The goal is to find the pressure at which the lattice parameter a of TaCrAlC (P-3m1) comes to 2.966 Å, give or take 0.004 Å. The tool for this is MACE-MPA-0, run in MACE. The calculations could be run only at 0, 5, 10, 15 and 20 GPa.

At 5 GPa, the first calculation yields 3.006 Å. So far the value is too high. Physics tells us that pressure usually shortens the lattice parameters. That points the search toward 10 GPa. The run there gives 2.985 Å. The last two runs define a straight line. It hits the target at roughly 14.5 GPa. At 15 GPa, the nearest setting, the value is 2.965 Å. The value at 15 GPa is 2.965 Å, close enough to 2.966 Å. The whole search needed three runs.